There are 10 crystals of space group Cmmm to choose from, and the target is a volume per atom of 15.07 Å³, within 0.30 Å³. Each candidate gets its own PBEsol calculation in VASP.

Known values of mean atomic mass for all candidates are collected below.

\begin{tabular}{lr}
\hline
candidate & mean atomic mass (u) \\
\hline
CaCu2Pt3 & 125 \\
CaZnCu4 & 60 \\
ZrHfCo4Si4 & 62 \\
TiAl2W & 71 \\
VMnO4 & 28 \\
ScTi3O4 & 32 \\
NbVSe4 & 77 \\
Al3Ga & 38 \\
ZrNbSi2N4 & 37 \\
BaFe3O4 & 46 \\
\hline
\end{tabular}

A useful pattern holds for crystals of space group Cmmm in earlier results: a higher mean atomic mass mostly comes with a larger volume per atom. The search starts with BaFe3O4, which gives 14.61 Å³. To bring the value up, a crystal with a higher mean atomic mass is chosen: CaZnCu4, at 60 u. It gives 14.97 Å³. This crystal fits, and the search ends here.